# Finding the share of Br replaced by Se that gives BeBr2 (Ibam) a chosen maximum gap near the Fermi level

Here we look for the share of Br replaced by Se at which the maximum gap near the Fermi level of BeBr2 (Ibam) equals 6.6 eV, within 0.2 eV, based on HSE06@PBE calculations in GPAW. Before these calculations, all structures had been relaxed with r2SCAN+D3(BJ). Runs are available only at the following settings: 0, 5, 12.5 and 25 %.

The search starts at 5 %, which gives 4.0 eV.

The result falls short of the target. A second run at 12.5 % is needed to see which way to go, and it gives 3.8 eV.

The last step went the wrong way, so the next run is at 0 %, on the other side. It gives 6.5 eV.

This meets the target: 0 %, with 6.5 eV.